Goal: find the pressure that gives Mn3Al6CoCu2 (P4/mmm) a mean nearest-neighbour distance of 2.4960 Å, to within 0.0050 Å. Each run is a SevenNet-0 calculation in SevenNet. The search is limited to 0, 5, 10 and 20 GPa. Runs at other settings are not possible.

A first calculation at 20 GPa returns 2.4512 Å. So far the result is too low. We know that pressure usually brings the atoms closer together. This points to 10 GPa, which gives 2.4927 Å. This is within the tolerance, so the search ends.